## Finding a suitable maximum zone-centre phonon frequency without LO shift among crystals that contain scandium

Which of 9 crystals that contain scandium has a maximum zone-centre phonon frequency without LO shift of 326.03 cm⁻¹, within 10.00 cm⁻¹? To answer this, we calculate the maximum zone-centre phonon frequency without LO shift with LDA in SIESTA 5.4.2, one candidate at a time. The table below lists the mean nearest-neighbour distance of each candidate, taken from earlier calculations.

| candidate | mean nearest-neighbour distance (Å) |
|---|---|
| ScSb (rock salt) | 2.88 |
| ScBiTeSe2 (R3m) | 2.78 |
| LiSc2Rh (Heusler) | 2.77 |
| ScInN2 (R-3m) | 2.25 |
| YSc2InN4 (I-4m2) | 2.22 |
| ScInSe3 (P6_3/mmc) | 2.62 |
| Sc2ZnIr (Heusler) | 2.76 |
| ScInS3 (P6_3/mmc) | 2.50 |
| ScInO3 (P6_3/mmc) | 2.06 |

For crystals that contain scandium, a larger mean nearest-neighbour distance has mostly gone together with a lower maximum zone-centre phonon frequency without LO shift in earlier results. We use this to decide which candidate to try.

For the first candidate, ScInO3, the maximum zone-centre phonon frequency without LO shift is 662.08 cm⁻¹.

This is too high, so a crystal with a larger mean nearest-neighbour distance comes next: Sc2ZnIr, with 2.76 Å. It gives 272.90 cm⁻¹.

Joining the last two results with a straight line points to a mean nearest-neighbour distance near 2.66 Å. The closest remaining candidate is ScInSe3, at 2.62 Å, which yields 319.88 cm⁻¹.

With this result the search ends: this crystal is the one that was looked for.